To find which of 9 films that contain aluminium reaches an ionisation energy of 5.626 eV within 0.090 eV, we ran AM05 calculations in Quantum ESPRESSO, one candidate at a time. The crystal structures had been relaxed with PBE before these calculations. Values of band gap for all candidates were available from earlier calculations:

```json
[
  {"candidate": "Al6As5P(10-10)", "crystal structure": "P31m", "film": "18.1 Å", "band gap (eV)": 1.457},
  {"candidate": "AlP(10-10)", "crystal structure": "wurtzite", "film": "13.5 Å", "band gap (eV)": 1.696},
  {"candidate": "ScAlInN3(001)", "crystal structure": "–", "film": "13 Å, In at the surface", "band gap (eV)": 0.254},
  {"candidate": "Al5As3P2(110)", "crystal structure": "–", "film": "10 Å, P at the surface", "band gap (eV)": 0.787},
  {"candidate": "Al2GaAs2P(010)", "crystal structure": "Cm", "film": "4.0 Å", "band gap (eV)": 1.916},
  {"candidate": "Sc2AlN3(001)", "crystal structure": "Immm", "film": "18.5 Å", "band gap (eV)": 0.628},
  {"candidate": "Al5Sb2As3(110)", "crystal structure": "–", "film": "10 Å, Sb at the surface", "band gap (eV)": 0.265},
  {"candidate": "AlAs(110)", "crystal structure": "–", "film": "10 Å, As at the surface", "band gap (eV)": 0.780},
  {"candidate": "Al2InAs2P(100)", "crystal structure": "Imm2", "film": "8.2 Å", "band gap (eV)": 1.200}
]
```

We used a trend from earlier results for films that contain aluminium: those with a larger band gap mostly have a higher ionisation energy.

For Al2InAs2P(100), the first candidate, the result was 5.236 eV.

Since the result was too low, we chose Al6As5P(10-10), with a larger band gap (1.457 eV). Its result was 5.269 eV.

Too low. The next candidate, AlP(10-10), had a larger band gap of 1.696 eV and came out at 5.595 eV.

So this was the crystal in question, found after three runs.